# Which of the crystals that contain oxygen has the required band gap

The aim is to find, among 12 crystals that contain oxygen, one with a band gap of 2.4 eV to within 0.2 eV. Each candidate was calculated in turn with r2SCAN+rVV10 in VASP. Relaxation of the structures had been done with LDA ahead of these runs.

Each candidate's mean atomic mass, already known, is given below.

```
candidate,structure,mean atomic mass (u)
TaVO4,Pmn2_1,49.31
SiO2,P4_12_12,20.03
WO2,rutile,71.95
GdScO3,P3m1,50.04
HfTi3O8,P2/m,37.51
TiMnPb2O6,P4/mmm,61.32
Ba4Zr3PbO12,Im-3m,61.11
Sc2ZnO4,spinel,31.33
Ge3SnO8,C2/m,38.72
LuNbSe2O2,P-4m2,76.30
TaNbV2O8,Pm,41.98
ZnO,P4_2/mnm,40.69
```

Going by earlier results for crystals that contain oxygen, candidates with a higher mean atomic mass should mostly have a smaller band gap, so the choice is made on that basis.

First up is TiMnPb2O6: its band gap comes out at 0.0 eV. The result is below the target, so we moved to TaNbV2O8, whose mean atomic mass is lower at 41.98 u. It gives 0.0 eV. Too low. A lower mean atomic mass should help, so SiO2 (20.03 u) comes next, giving 6.3 eV. From the last two runs, a linear estimate points to a mean atomic mass of about 33.62 u. Sc2ZnO4, with 31.33 u, is closest among the rest and yields 3.7 eV. A linear estimate from the last two points suggests a mean atomic mass near 36.98 u. The closest remaining candidate is HfTi3O8, at 37.51 u, giving 2.4 eV. That identifies the crystal sought, and no further candidates are needed.